At what biaxial strain in the (0001) plane does the mean nearest-neighbour distance of GaAlN2 (P3m1) come to 1.915 Å, within 0.001 Å? To answer this, we carried out PBEsol calculations with Quantum ESPRESSO 7.5. Runs could be performed only at -1, -0.5, 0, +0.5 and +1 %.

At −1 %, the first calculation yields 1.905 Å.

At this point the value is too low. It is known that stretching a crystal usually moves its atoms apart. Following this, we chose −0.5 %, which gives 1.908 Å.

The linear estimate based on the last two runs is about +0.67 %. At +0.5 %, the nearest setting available, the result is 1.915 Å.

This is within the tolerance of the target, and the search ends here.